The formation energy across crystals that contain hafnium: a search for a set value

Among 13 crystals that contain hafnium, one with a formation energy of -1.074 eV/atom to within 0.080 eV/atom is sought. Candidates are calculated one after another, using PBEsol in SIESTA.

Values of volume per atom for the candidates, as obtained in earlier calculations, are collected below.

```
candidate,volume per atom (Å³)
HfVNiPt5Si8 (Pm),14.9
ZrHfTi2Nb2N6 (C2),10.6
HfSi (Cmcm),16.7
HfTiS4 (R-3m),16.9
Hf3NbO8 (P2/m),12.3
HfSnS4 (Cmmm),22.7
HfV3O8 (P2/m),10.4
HfTiN2 (P4/mmm),10.5
Hf2AsC (R-3m),15.6
HfRu (CsCl type),16.6
HfTiVN3 (P-3m1),9.8
HfTiO2 (P-6),11.2
Hf3SnS8 (R-3m),22.5
```

Among crystals that contain hafnium, a larger volume per atom has in earlier results mostly gone with a higher formation energy, and the choice is made accordingly.

The first calculation, for HfTiN2, gives -2.163 eV/atom. Since the value falls short of the target, the search moves to a larger volume per atom and takes Hf2AsC (15.6 Å³). Its result is -1.024 eV/atom. This meets the target: Hf2AsC gives -1.024 eV/atom, after two runs.